For Ge3Sn (P-3m1), which thickness of a hydrogen-capped film with (10-10) faces gives a minimum direct gap of 0.333 eV, within 0.050 eV? We answer this with calculations in VASP, using PBE. The calculations use structures that had previously been relaxed with PBEsol. Only the settings 3.6, 7.2, 10.8 and 14.4 Å are available for calculation.

Starting at 7.2 Å, we obtain 0.649 eV. The result exceeds the target, but it does not tell us which way to go. A second run at 3.6 Å gives 1.119 eV. Since the last step took us the wrong way, the next run is on the other side, at 10.8 Å. It yields 0.299 eV. That is close enough to the target to count, and the search ends here.